The aim is the strain along [010] under uniaxial stress at which AlSb (Cmcm) has a mean nearest-neighbour distance of 2.8124 Å, within 0.0010 Å. Runs with PBEsol in the unnamed code are used to find it. The available settings are limited to -3, -1.5, 0, +1.5 and +3 %.

A first calculation at 0 % yields 2.7973 Å. It is known that stretching a crystal usually moves its atoms apart. The value so far being too low, +1.5 % was chosen next and gave 2.8068 Å. A straight line through the last two runs reaches the target at about +2.4 %. The nearest available setting, +3 %, gives 2.8119 Å. This lies within the tolerance of the target, so the search ends.